At which share of In replaced by Y does the lattice parameter c of In2O3 (Pbcn) come to 5.8312 Å, within 0.0090 Å? We answer this with calculations using r2SCAN in the unnamed code. The setup permits runs at 0, 25, 62.5, 75 and 100 %. No intermediate or further settings enter the calculation.

At 100 %, the first calculation yields 5.8778 Å. With the first setting at the edge of the range and its value too high, the search has only one direction to go. It proceeds to 75 %, which gives 5.8309 Å. This is close enough to the target of 5.8312 Å, and the protocol ends after two runs. Between the runs, linear interpolation puts the exact value of 5.8312 Å near 75.2 %.